At which biaxial strain in the (0001) plane does the strain normal to the plane of ZrSnSe3S (P3m1) come to -0.76 %, within a tolerance of 0.10 %? To answer this, a series of r2SCAN+D3(BJ) calculations was run in VASP 6.6.1. Calculations are available only at -2.4, -1.2, +1.2 and +2.4 %, so the answer can be given only in terms of these settings.

The first run, at -1.2 %, gives 0.68 %. The value obtained so far is too high, and since a crystal that is stretched in a plane usually gets thinner across it, the next run was placed at +2.4 %, which gave -1.48 %.

A linear estimate from the two latest runs gives about +1.2 % for the target, and the nearest available setting, +1.2 %, produces -0.72 %. Since this agrees with the target of -0.76 % within the tolerance, no further runs are needed.

The runs described above are collected in the table below, in the order in which they were carried out.

```
strain (%)  normal strain (%)
-1.2                     0.68
2.4                     -1.48
1.2                     -0.72
```